### Screening of crystals of space group P-3m1 for a given maximum atomic spin moment

Calculations with PBE in GPAW 26.7.0 were used to find which of 13 crystals of space group P-3m1 has a maximum atomic spin moment of 3.566 μB, within 0.100 μB. We calculated one candidate at a time. Before these calculations, the structures were relaxed with PBEsol, which is a different method.

The density of states near the Fermi level of each candidate is known from earlier calculations and is listed below.

```
candidate  DOS within 0.2 eV of the Fermi level (states/eV per atom)
CrPtTe4                                                        0.301
CaMn2Se3                                                       0.225
MnPdTe2                                                        0.511
CoCu                                                           0.559
CaMn2Te3                                                       0.324
NiCu                                                           1.115
YScMn2O6                                                       0.127
K2IrF6                                                         0.757
CoNiPd                                                         1.206
LuScMn2O6                                                      0.130
Fe3Co2Ni                                                       1.194
CoCuPd                                                         0.918
MnFe3Co2                                                       0.952
```

In earlier results for crystals of space group P-3m1, crystals whose density of states near the Fermi level is higher mostly have a smaller maximum atomic spin moment. We rely on this trend when selecting candidates.

The first candidate was NiCu, with a maximum atomic spin moment of 0.456 μB. The last result fell short of the target. We therefore moved to a lower density of states near the Fermi level and calculated YScMn2O6 (0.127 states/eV per atom), obtaining 3.516 μB. It is therefore the crystal that was looked for. The search required two runs.